This section follows a search for the share of Pt replaced by Pd that gives Pt (fcc) a volume per atom of 15.01 Å³, within 0.03 Å³, the volume per atom being calculated with WC in SIESTA 5.4.2. Runs are possible at no settings other than 0, 25, 50, 75 and 100 %, so the question can be answered only to within the spacing of this set.

The search opens with a run at 0 %, which gives 15.18 Å³. The search began at an end of the available settings, where the result proved too high. With every remaining option on the opposite side, the natural next step was 25 %, and it produced 14.99 Å³. The value is within the tolerance, so the search stops at this point. Interpolating between the runs, one would reach exactly 15.01 Å³ at about 22.4 %.